For MgGa4CdO8 (F-43m), the share of Ga replaced by Al is sought at which the volume per atom comes to 10.578 Å³ (within 0.050 Å³). The runs use SevenNet-0 in SevenNet. The accessible settings are limited to 0, 25, 50, 75 and 100 %.

A first run at 100 % yields 10.310 Å³. With the first run at the edge of the range already too low, the remaining candidates all lie on one side. The next is 50 %, with 10.831 Å³. A linear estimate from the last two runs gives about 74 %. The next run uses the nearest setting, 75 %, and gives 10.562 Å³. The run at 75 % gives 10.562 Å³ and meets the target. In all, three runs were needed.